Using r2SCAN in GPAW 26.7.0, we look for the pressure that brings the mean nearest-neighbour distance of MgCN2 (R-3m) to 1.448 Å, within 0.002 Å. What we have to work with is a fixed set of settings, namely 0, 4, 8, 12 and 16 GPa.

First we try 0 GPa. That gives 1.467 Å. The value so far is too high, and since pressure usually brings the atoms closer together, the next setting to try is 8 GPa, which gives 1.448 Å. That is close enough, and with two runs made the search is finished.